## Search over the biaxial strain in the (11-20) plane for a target minimum direct gap in ScInO3 (P3m1)

At which biaxial strain in the (11-20) plane does ScInO3 (P3m1) attain a minimum direct gap of 2.067 eV (tolerance 0.010 eV)? This is addressed with vdW-DF-cx calculations performed in SIESTA. Geometries were taken from a preceding r2SCAN relaxation. Calculations are available only at the following settings: -2.4, -1.2, 0, +1.2 and +2.4 %.

The first run, at 0 %, gives 2.142 eV. The result is above the target. A single run does not indicate the direction, so +2.4 % is tested next, giving 1.992 eV. The linear estimate is +1.2 %. The nearest setting, +1.2 %, is calculated next and gives 2.072 eV. This lies within the tolerance, and the search ends.

All runs described above are listed below in the order performed.

| strain (%) | minimum direct gap (eV) |
|---|---|
| 0 | 2.142 |
| 2.4 | 1.992 |
| 1.2 | 2.072 |